For GaIn2P3 (Imm2), the goal is a density of 5.2 g/cm³, with a tolerance of 0.1 g/cm³. The setting to vary is the share of P replaced by As, and each run is an LDA calculation in CP2K 2026.2. The available runs cover 0, 16.7, 50, 83.3 and 100 % and nothing in between.

The search opens at 0 %, where the result is 4.7 g/cm³. The search began at one boundary of the settings, where the value proved too low. Moving to the only side left, it tries 50 % and finds 5.2 g/cm³. This lies close enough to the target to end the search.